Of 12 crystals that contain sulfur, we looked for one with a bulk modulus of 27.8 GPa to within 1.0 GPa, calculating the bulk modulus with PET-OMat-S+D3(BJ) in UPET 0.3.1 for one candidate at a time. Earlier calculations had given the volume per atom for every candidate, as listed below.

| candidate | structure | volume per atom (Å³) |
|---|---|---|
| Sr2AlIn3S8 | Pm | 24.80 |
| GaIn3S6 | P1 | 24.76 |
| Bi4Sb4TeSe5S6 | Pm | 26.53 |
| Ga3In5S8 | Cm | 24.24 |
| BeCd5SeS5 | Cm | 23.52 |
| InBi2SbS6 | Cm | 23.66 |
| HfSn2S6 | C2/m | 22.37 |
| In8Te3Se3S2 | P3m1 | 30.80 |
| YAgTeS | Pmm2 | 24.56 |
| Ga2S3 | P-3m1 | 18.72 |
| Cd2TeS | P-4m2 | 29.71 |
| Zn2BeSe2S | Imm2 | 19.50 |

We relied on a trend seen earlier for crystals that contain sulfur, where those with a larger volume per atom mostly had a lower bulk modulus.

We started with InBi2SbS6, which gave 30.4 GPa. Since the result was too high, we chose YAgTeS, with a larger volume per atom of 24.56 Å³. It gave 47.8 GPa. The step to YAgTeS led away from the target, against expectation, so the volume per atom did not tell the whole story. The search continued. Since the result was too high, we chose In8Te3Se3S2, with a larger volume per atom of 30.80 Å³. It gave 27.9 GPa. In8Te3Se3S2 met the target with 27.9 GPa, after three runs.